**Finding the share of S replaced by Se that gives Sb2S3 (single layer) a chosen lattice parameter a**

For Sb2S3 (single layer), we search for the share of S replaced by Se that gives a lattice parameter a of 3.8569 Å, within 0.0100 Å, using MACE-MPA-0+D3(BJ) as implemented in MACE. We compute this quantity only at 0, 33.3, 50, 83.3 and 100 %.

The first run, at 0 %, gives 3.7999 Å. Because the first run sits at an extreme setting and its value falls short of the target, every remaining candidate lies on one side. The next run uses 33.3 % and yields 3.8573 Å. With this value inside the tolerance around the target of 3.8569 Å, the search concludes. By interpolation between the runs, the exact target of 3.8569 Å corresponds to about 33.1 %.